This search goes through 13 crystals that contain aluminium one at a time, calculating the maximum zone-centre phonon frequency without LO shift with PBEsol in the unnamed plane-wave code, until one reaches 629.23 cm⁻¹ within 10.00 cm⁻¹.

The table below gives the mean nearest-neighbour distance of every candidate, taken from earlier calculations.

| candidate | mean nearest-neighbour distance (Å) |
|---|---|
| GaAlN2 (P-4m2) | 1.909 |
| TaAlWMo (F-43m) | 2.737 |
| Al3NiCuRu (Amm2) | 2.454 |
| TaAlCu (Imma) | 2.590 |
| Al3NiCuPt (Amm2) | 2.523 |
| Ti2AlAg (P3m1) | 2.755 |
| SrAlGaS4 (P4/nbm) | 2.385 |
| Al2GaInP4 (P3m1) | 2.385 |
| AlGa2AsN4 (P-4m2) | 1.959 |
| V2AlN (P6_3/mmc) | 2.159 |
| AlGaCO (R3m) | 1.930 |
| GaAlN2 (R-3m) | 2.054 |
| V3Al (Pm-3n) | 2.446 |

As a guide: in earlier results for crystals that contain aluminium, a larger mean nearest-neighbour distance usually came with a lower maximum zone-centre phonon frequency without LO shift.

First up is Al2GaInP4, which gives 439.87 cm⁻¹. Since that is too low, GaAlN2 (R-3m) is run next for its smaller mean nearest-neighbour distance (2.054 Å). It gives 684.41 cm⁻¹. Linear estimate from the last two results: a mean nearest-neighbour distance of about 2.129 Å. The closest remaining candidate is V2AlN, at 2.159 Å, which gives 630.68 cm⁻¹. This crystal is the one sought, and the search ends.